We look for the share of W replaced by Mo that brings the volume per atom of WO3 (P6/mmm) to 14.863 Å³, with a tolerance of 0.020 Å³. The calculations use LDA+U as implemented in VASP 6.6.1. The calculations are limited to a fixed set of settings, namely 0, 33.3, 66.7 and 100 %.

Our first run is at 66.7 % and gives 14.690 Å³. This is too low, and a single run does not show which way to go, so a second run follows at 100 %. It gives 14.579 Å³.

A straight line through the last two runs reaches the target at about 15 %. The nearest available setting is 0 %, which gives 14.902 Å³. Because the target sits between the values at 0 % and 66.7 %, we choose 33.3 % next and obtain 14.798 Å³. Between 0 % and 33.3 %, which sit next to each other among the available settings, the result crosses the target of 14.863 Å³. Neither one falls within the tolerance, though, so the search stops without a match. 0 % comes closest with 14.902 Å³, and a straight line between the two would hit the target near 12 %.